The question is which of 12 crystals of space group Cm has a maximum zone-centre phonon frequency without LO shift of 618.72 cm⁻¹, within 20.00 cm⁻¹. The maximum zone-centre phonon frequency without LO shift is calculated one candidate at a time with GFN1-xTB in tblite 0.8.0. Earlier calculations give the mean nearest-neighbour distance for every candidate. The following table lists them.

| candidate | mean nearest-neighbour distance (Å) |
|---|---|
| In5As3P2 | 2.5984 |
| Si5Ge8Sn3 | 2.4726 |
| HfTi3Se8 | 2.4458 |
| In5AsP4 | 2.5863 |
| AlB5As2P4 | 2.0324 |
| Si7Ge4Sn3 | 2.4501 |
| AlGa6As5P2 | 2.4466 |
| Al8AsP7 | 2.3976 |
| Si6SnC | 2.2072 |
| GaB3P2N2 | 1.7686 |
| InB7As3P5 | 2.0260 |
| Al3AsP2 | 2.3899 |

Among crystals of space group Cm, a larger mean nearest-neighbour distance mostly goes with a lower maximum zone-centre phonon frequency without LO shift. The search uses this rule to choose the next candidate.

1. The search begins with Si5Ge8Sn3, which gives a maximum zone-centre phonon frequency without LO shift of 357.69 cm⁻¹.
2. This is too low. A crystal with a smaller mean nearest-neighbour distance is next: Si6SnC, with 2.2072 Å. It gives 619.58 cm⁻¹.

This matches the target of 618.72 cm⁻¹ within the tolerance. It is the crystal that was sought.